### Density of states near the Fermi level as the selection criterion among crystals that contain tungsten

Which of 11 crystals that contain tungsten has a density of states near the Fermi level of 0.369 states/eV per atom, within 0.020 states/eV per atom? To answer this, r2SCAN calculations in Quantum ESPRESSO 7.5 were run for one candidate at a time. Before these calculations, the structures were relaxed with PBEsol.

For all candidates, the mean atomic mass was known beforehand:

<table>
<tr><th>candidate</th><th>mean atomic mass (u)</th></tr>
<tr><td>WMoSi4 (P4/mmm)</td><td>65</td></tr>
<tr><td>NbW3 (P4/mmm)</td><td>161</td></tr>
<tr><td>WO2 (rutile)</td><td>72</td></tr>
<tr><td>AgW (Cmmm)</td><td>146</td></tr>
<tr><td>CoW6Mo (P-6m2)</td><td>157</td></tr>
<tr><td>TiW6 (Fmmm)</td><td>164</td></tr>
<tr><td>HfW2CN2 (P-3m1)</td><td>98</td></tr>
<tr><td>WMo2 (P-3m1)</td><td>125</td></tr>
<tr><td>FeWMoB2 (Cmmm)</td><td>71</td></tr>
<tr><td>WP (WC type)</td><td>107</td></tr>
<tr><td>Ta4WCN4 (P3m1)</td><td>98</td></tr>
</table>

Earlier results for crystals that contain tungsten showed that those with a higher mean atomic mass mostly had a higher density of states near the Fermi level. This trend guided the choice of candidates.

1. For AgW, the first candidate, the result was 0.662 states/eV per atom.
2. The result lay above the target. The next candidate, WP, had a lower mean atomic mass (107 u) and gave 0.367 states/eV per atom.

With this result inside the tolerance, the crystal was identified and no further candidates were examined. The search used two runs.